In this section I look among 14 crystals that contain cobalt for one whose net spin moment per atom is 0.865 μB, to within 0.060 μB. Each candidate was calculated in turn with r2SCAN, using the unnamed code. I did not relax the structures with the method used for the properties but beforehand, with PBEsol. For each candidate I already have the density of states near the Fermi level from previous calculations, which the following table lists.

| candidate | structure | DOS within 0.2 eV of the Fermi level (states/eV per atom) |
|---|---|---|
| FeCoNi | P3m1 | 0.947 |
| CoPt | P4/mmm | 0.744 |
| In2Co3Cu3Bi2 | Pmm2 | 0.417 |
| MnCoB2 | I-4m2 | 0.471 |
| MnCoNi6 | R-3m | 1.073 |
| FeCo2Pt | Pmmm | 0.810 |
| FeCo5 | P-6m2 | 0.820 |
| In2Co2Au | P3m1 | 0.617 |
| MnFe2Co2 | Imm2 | 0.903 |
| Y2AlCoO6 | P-6m2 | 0.314 |
| BaCo2As2 | I4/mmm | 0.623 |
| FeCo2Ni3 | P4mm | 0.826 |
| Co3Ni4Cu | P2/m | 0.862 |
| CoCu | P2/m | 0.538 |

My choice is guided by earlier results for crystals that contain cobalt, in which those with a higher density of states near the Fermi level mostly also show a larger net spin moment per atom.

The search starts with FeCo5. Its net spin moment per atom is 1.902 μB. The result is above the target. Moving to a lower density of states near the Fermi level, I took MnCoB2, at 0.471 states/eV per atom, which gives 0.511 μB. From the last two results, a linear estimate gives a density of states near the Fermi level of about 0.560 states/eV per atom for the target. The candidate left with the closest density of states near the Fermi level is CoCu (0.538 states/eV per atom), and it gives 0.886 μB. This crystal is the one sought, and three runs were enough to find it.